### Worked exercise: screening crystals that contain neodymium for a given maximum zone-centre phonon frequency without LO shift

The target was a maximum zone-centre phonon frequency without LO shift of 396 cm⁻¹, with a tolerance of 20 cm⁻¹, and the candidates were 10 crystals that contain neodymium. Each run used MACE-MPA-0 in MACE 0.3.16 and covered a single candidate.

The known mean atomic mass of each candidate is given below.

<table>
<tr><th>candidate</th><th>structure</th><th>mean atomic mass (u)</th></tr>
<tr><td>NaNdTa2O6</td><td>Fm-3m</td><td>63</td></tr>
<tr><td>NdAlAu</td><td>P6_3/mmc</td><td>123</td></tr>
<tr><td>NdAuIrSi3</td><td>P-6m2</td><td>103</td></tr>
<tr><td>K2LaNdO4</td><td>I-4m2</td><td>53</td></tr>
<tr><td>SrNd4PbO8</td><td>Amm2</td><td>71</td></tr>
<tr><td>Li2LaNdO4</td><td>I-4m2</td><td>45</td></tr>
<tr><td>Na2LaNdO4</td><td>I-4m2</td><td>49</td></tr>
<tr><td>NdAuPb</td><td>P6_3mc</td><td>183</td></tr>
<tr><td>NaNdBiI</td><td>P4/mmm</td><td>126</td></tr>
<tr><td>NdFeAuSi3</td><td>P-6m2</td><td>80</td></tr>
</table>

For crystals that contain neodymium, earlier results indicated that a higher mean atomic mass mostly went with a lower maximum zone-centre phonon frequency without LO shift. We used this to choose among the candidates.

We began with NaNdBiI and obtained 135 cm⁻¹. The value lay below the target, so the search moved to a lower mean atomic mass. For NaNdTa2O6, with 63 u, the calculation gave 792 cm⁻¹. Treating the last two results as lying on a straight line suggested a mean atomic mass of about 101 u, so NdAuIrSi3, with 103 u, was calculated next, yielding 331 cm⁻¹. Since the value was below the target, the search moved to a lower mean atomic mass with NdFeAuSi3, at 80 u, which gave 408 cm⁻¹. The value was close enough to 396 cm⁻¹, and the search stopped with this crystal.